Our task is to find, among 11 crystals that contain gallium, a crystal with an effective electron mass of 0.10 mₑ, within 0.02 mₑ. Each candidate is calculated in turn with rSCAN, using GPAW.

Before starting, we list the minimum direct gap of each candidate, which is known from earlier calculations.

| candidate | structure | minimum direct gap (eV) |
|---|---|---|
| AlGa3P4 | P3m1 | 1.89 |
| Ga2AsP | Cm | 1.53 |
| YGaO3 | cubic perovskite | 3.91 |
| ScAl2GaN4 | P3m1 | 3.51 |
| LuAl2GaO6 | Cm | 4.00 |
| GaN | wurtzite | 2.32 |
| AlGa2InP4 | Pm | 1.66 |
| Ga2AsP | R3m | 1.41 |
| LiGaS2 | I-42d | 3.54 |
| AlGa2BN4 | Pm | 2.95 |
| YGaN2 | P-4m2 | 2.17 |

For crystals that contain gallium, earlier results suggest that the minimum direct gap and the effective electron mass tend to rise together: a larger minimum direct gap mostly comes with a larger effective electron mass. This helps us choose among the candidates.

The first candidate is LiGaS2, and the calculation gives an effective electron mass of 0.37 mₑ.

Since the result is too high, GaN comes next. Its minimum direct gap of 2.32 eV is smaller. The calculation gives 0.18 mₑ.

The straight line through the two most recent results reaches the target at a minimum direct gap of about 1.81 eV. Choosing the nearest remaining crystal, AlGa3P4 with 1.89 eV, we find 0.30 mₑ.

The rule of thumb fails for AlGa3P4, whose result lies further from the target, and this reminds us that the minimum direct gap is not the only influence. We carry on with the search. As the last result is too high, we pick Ga2AsP (R3m), whose minimum direct gap of 1.41 eV is smaller, and find 0.11 mₑ.

The result lies close enough to the target of 0.10 mₑ, and this crystal is therefore the one sought.